We searched 12 crystals that contain strontium for a maximum zone-centre phonon frequency without LO shift of 597.1 cm⁻¹ (within 30.0 cm⁻¹). The maximum zone-centre phonon frequency without LO shift of each candidate was computed in turn with r2SCAN in the unnamed code. The mean atomic mass of each candidate is already available, as the following table shows.

| candidate | mean atomic mass (u) |
|---|---|
| Sr6CSN2 (P4/mmm) | 60 |
| SrSe (rock salt) | 83 |
| Sr6HfO8 (Fm-3m) | 55 |
| SrZrO2 (R3m) | 53 |
| Sr2NbInO6 (Fm-3m) | 48 |
| Sr4AlGa3Si4H4 (P3m1) | 44 |
| SrBiSbO6 (P312) | 57 |
| BaSrHfPbO6 (F-43m) | 71 |
| SrNbO3 (cubic perovskite) | 46 |
| SrCd2O3 (Immm) | 60 |
| SrAuGe3 (I4mm) | 100 |
| Ba3SrTe4 (Pm-3m) | 126 |

In earlier results for crystals that contain strontium, candidates with a higher mean atomic mass mostly had a lower maximum zone-centre phonon frequency without LO shift, so we let the mean atomic mass steer the search.

1. The search starts with SrCd2O3, which gives 560.0 cm⁻¹.
2. This is too low, so we turn to a crystal with a lower mean atomic mass: Sr6HfO8, whose mean atomic mass is 55 u. It gives 581.6 cm⁻¹.

That result lies within the tolerance, which makes this crystal the one sought. The search took two runs in total.